Suppose we need the volume per atom of Se (P3_121) to be 28.385 Å³, within 0.070 Å³. We find the biaxial strain in the (0001) plane that achieves this by calculating with r2SCAN+D3(BJ) in the unnamed code at one setting after another. Only a fixed set of settings is available for the runs, namely 0, +1, +2 and +3 %.

We begin at 0 % and obtain 27.118 Å³. The result so far is too low. Since stretching a crystal usually gives it more volume, the next setting should lie on the side that corrects this, so we ran +1 %, which gave 27.538 Å³. Assuming the result changes linearly through the last two runs, the target lies at about +3.0 %. Using the nearest possible setting, +3 %, we obtain 28.423 Å³. The value is within the tolerance, which completes the search after three runs.

Here are the same runs again as a table, in the order in which they were made.

| strain (%) | volume per atom (Å³) |
|---|---|
| 0 | 27.118 |
| 1 | 27.538 |
| 3 | 28.423 |